## Finding the pressure at which TiTaPd2Si4 (Pm) has the desired lattice parameter a

For TiTaPd2Si4 (Pm), the pressure is sought at which the lattice parameter a equals 4.673 Å to within 0.005 Å. The calculations use r2SCAN in the unnamed code. Only the settings 0, 2.5, 5 and 10 GPa are available for runs.

The first run, at 5 GPa, gives 4.725 Å.

The value obtained is too high. Physically, pressure usually shortens the lattice parameters. The search accordingly proceeds to 10 GPa, with a result of 4.675 Å. This is within the tolerance, and the search ends here.